Solution sheet: strain along [110] under uniaxial stress and the uniaxial stress of SrHfO3 (P4/mbm)

We look for the strain along [110] under uniaxial stress that brings the uniaxial stress of SrHfO3 (P4/mbm) to -4.12 GPa. A deviation of 0.40 GPa is allowed. The method is PBEsol, in VASP. The available settings are -1.5, -0.75, +0.75 and +1.5 %, and no others.

We begin at +0.75 % and get 2.07 GPa. So far the value is too high. Since more stretching needs more tensile stress, we move to -0.75 %. The result is -2.16 GPa. The last two runs give a straight line. It reaches the target at about -1.45 %. We run at -1.5 %, the nearest setting, and get -4.40 GPa. This is within the tolerance of the target value. We stop here after three runs.